Which of 11 crystals of space group P3m1 has a maximum zone-centre phonon frequency without LO shift of 275.8 cm⁻¹, within 20.0 cm⁻¹? We calculate the maximum zone-centre phonon frequency without LO shift with rev-vdW-DF2 in VASP, one candidate at a time.

The mean atomic mass is already known for each candidate. The table lists it.

| candidate | mean atomic mass (u) |
|---|---|
| SnPbCO | 88 |
| HfSeS | 97 |
| ZrSeS | 67 |
| TiSO | 32 |
| Mo2Se3S | 77 |
| MgSnN2 | 43 |
| MgGeN2 | 31 |
| TiSeS | 53 |
| Ag2PbPI | 116 |
| BAs | 43 |
| CdPb2Br6 | 112 |

We use a trend from earlier results. In crystals of space group P3m1, the maximum zone-centre phonon frequency without LO shift is mostly lower when the mean atomic mass is higher.

For SnPbCO, the first candidate, the maximum zone-centre phonon frequency without LO shift is 560.7 cm⁻¹. Since the result is too high, we choose a crystal with a higher mean atomic mass. This is Ag2PbPI, at 116 u. Its result is 274.3 cm⁻¹. So the search ends with this crystal, close enough to 275.8 cm⁻¹.